Worked exercise: from a list of 14 films that contain cadmium, identify one with a surface energy of 0.307 J/m², give or take 0.030 J/m². The calculations use SevenNet-l3i5 in SevenNet and are done one by one. The table below gives the mean nearest-neighbour distance of each candidate, taken from earlier calculations.

```
candidate         crystal structure    film  mean nearest-neighbour distance (Å)
Zn2CdO3(100)                 Cmc2_1  15.4 Å                               2.0080
Zn2CdHg3Te6(010)                 Cm  20.1 Å                               2.7436
CdHgTeS(11-20)                 P3m1   8.7 Å                               2.5689
ZnCdTeSe(11-20)                 R3m   8.8 Å                               2.5499
Zn2CdSe2S(11-20)               P3m1   6.0 Å                               2.4032
ZnCdTe2(11-20)                 P3m1   4.5 Å                               2.6557
CdS(10-10)                 wurtzite  14.3 Å                               2.5251
ScCd3(0001)                P6_3/mmc  12.0 Å                               3.0447
MgCd3Se3S(11-20)                R3m   6.4 Å                               2.5565
MgZnCd2S2O2(110)               Amm2   3.5 Å                               2.0394
MgZn2CdTe4(010)                  Cm  11.2 Å                               2.6886
ScInCdO4(11-20)                 R3m   3.5 Å                               2.0659
CaCdF4(100)                    C2/m   6.2 Å                               2.3525
Cd2SnO4(010)                   Pbam   5.0 Å                               2.1107
```

We are guided by earlier results for films that contain cadmium: within this group, a larger mean nearest-neighbour distance mostly goes with a lower surface energy.

The first candidate is CaCdF4(100), whose surface energy comes out at 0.379 J/m². To bring the value down, we move to CdS(10-10), whose mean nearest-neighbour distance of 2.5251 Å is larger. Its result is 0.305 J/m². The answer is CdS(10-10), which gives 0.305 J/m². This took two runs.